This brief looks for the thickness of a film with (0001) faces at which GeO2 (P3_221) has an ionisation energy of 9.37 eV, to within 0.02 eV. The calculations use HSEsol and are run with VASP. Before these calculations, all structures were relaxed with r2SCAN. For reference, the available settings are 5.7, 7.6, 9.5 and 11.4 Å, and no others.

A first run is made at 11.4 Å. The result is 9.72 eV.

A value above the target at the outermost setting leaves settings on one side only. The next, 9.5 Å, yields 9.60 eV.

The value moved toward the target but did not reach it. Going further, to 7.6 Å, gives 9.57 eV.

That was a step in the right direction, though too short. At 5.7 Å, further along, the result is 9.36 eV.

The result meets the target within the tolerance, which ends the search after four runs.